At which biaxial strain in the (0001) plane does the volume per atom of AlH3 (R-3c) reach 8.06 Å³, within 0.02 Å³? This section answers the question with PBEsol calculations in GPAW. Keep in mind that the settings are fixed in advance. Only -0.75, 0, +0.75 and +1.5 % can be used.

At +1.5 %, the first run gives a value of 8.10 Å³.

We know that stretching a crystal usually gives it more volume. With the current value too high, this points to 0 % as the next setting, which gives 7.90 Å³.

Since the results at 0 % and +1.5 % lie on either side of the target, we try +0.75 %, which lies between them. This gives 8.00 Å³.

Neither +0.75 % nor +1.5 % gives a result within the tolerance, although 8.06 Å³ lies between their results and no setting exists between them. Of the two, +1.5 % is closer, with 8.10 Å³. If we draw a straight line between the two results, it meets the target at about +1.20 %.